Using PBE+D3(BJ) in the unnamed plane-wave code, we calculate the shear modulus of 10 crystals of four elements one by one until one reaches 46 GPa within 1 GPa. Known mean nearest-neighbour distance of the candidates, from earlier calculations:

| candidate | structure | mean nearest-neighbour distance (Å) |
|---|---|---|
| La3YGe2I4 | Pm | 3.08 |
| WMoSe2S2 | P3m1 | 2.45 |
| Zr2HfSe2S4 | Cm | 2.57 |
| PtSnSe2S2 | P3m1 | 2.54 |
| TiSnSe2S2 | Pm | 2.51 |
| TiSnSe3S | Pm | 2.54 |
| GaIn3Se3S | P3m1 | 2.59 |
| PtSnSe2S2 | P2/m | 2.48 |
| Ti2Cd2P3Cl3 | C2/m | 2.49 |
| Sb2As2Te3S3 | C2/m | 2.65 |

Earlier results for crystals of four elements show that those with a larger mean nearest-neighbour distance mostly have a lower shear modulus. This guides the choice.

Run 1, TiSnSe2S2: 18 GPa. Below target. The next candidate, WMoSe2S2, has a smaller mean nearest-neighbour distance of 2.45 Å and gives 46 GPa. With the target, 46 GPa, met, this is the crystal sought. The search ends after two runs.